At which share of Si replaced by Ge does the lattice parameter a of ZnSiS3 (single layer) reach 3.5485 Å, within 0.0070 Å? PET-OMAD-S calculations in UPET answer this. The set of possible settings consists of 0, 33.3, 66.7 and 100 % and nothing in between.

We start at 100 % and obtain 3.5620 Å.

We start at the end of the available settings, and the value comes out too high. The remaining settings all lie on one side, so we take 66.7 % next and find 3.5261 Å. Between the neighbouring settings 66.7 % and 100 % the result passes the target 3.5485 Å, but neither run lands within the tolerance. Of the two, 100 % gives the closer value, 3.5620 Å. Interpolating linearly, we place the target at roughly 87 %.